The band gap of AlInP2 (P-4m2) should reach 1.83 eV within 0.01 eV. The strain along [001] under uniaxial stress is varied to find the point. Method: r2SCAN, program: VASP. The available settings are -1, 0, +1 and +2 %. No others can be run.

Starting point: 0 %. Result: 1.91 eV. The value lies above the target. A second run at +1 % should show the direction. It gives 1.87 eV.

Drawing a straight line through the two latest runs points to about +2.0 %. So the next run is at +2 %, which gives 1.83 eV. The target was 1.83 eV. This result is within the tolerance. No further runs are needed.